Runs at different values of the biaxial strain in the (100) plane were performed with PBE in VASP in order to bring the volume per atom of BaTiTe2H2 (Pmm2) to 21.14 Å³, within 0.04 Å³. The settings accessible to the calculations are restricted to 0, +0.75, +1.5 and +2.25 %.

The first calculation, at 0 %, gives 20.42 Å³. The last value was found to be too low. This points to the side of +1.5 %, because stretching a crystal usually gives it more volume, and a value of 20.89 Å³ was obtained with that setting.

Assuming a linear dependence between the last two points, the target would be reached at about +2.30 %. At +2.25 %, the nearest setting available, 21.13 Å³ is obtained. This result meets the target within the tolerance. The search was accordingly concluded, three runs having been made in all.